We sought, among 11 crystals of space group P-3m1, a crystal with an electronic permittivity of 2.82, within 0.10. The electronic permittivity was calculated for one candidate at a time with PBEsol in VASP 6.6.1. The minimum direct gap of each candidate, as known from earlier calculations, is listed in the table below.

```
candidate	minimum direct gap (eV)
Mg2SiO4	4.681
Cs3P2Cl9	2.013
CsInMo2O8	4.162
La2SO2	3.170
K2PtF6	2.514
K3NaS2O8	5.569
Sr2CaTe3	2.352
Cs2SnF6	5.612
Hf2GeO6	2.273
Cs2PtF6	2.628
Ca2CdO3	2.676
```

For crystals of space group P-3m1, earlier calculations indicate that the electronic permittivity is mostly lower where the minimum direct gap is larger. This relation informed the order in which candidates were examined.

The calculation for Cs2SnF6, the first candidate, gives 2.32.

Since the result is too low, a candidate with a smaller minimum direct gap was selected, namely K3NaS2O8 (5.569 eV), which gives 2.37.

As the result falls short of the target, we turned to Mg2SiO4, whose minimum direct gap is smaller (4.681 eV). The calculated value is 2.86.

The search thus ends with this crystal, whose value agrees with the target of 2.82 within the tolerance.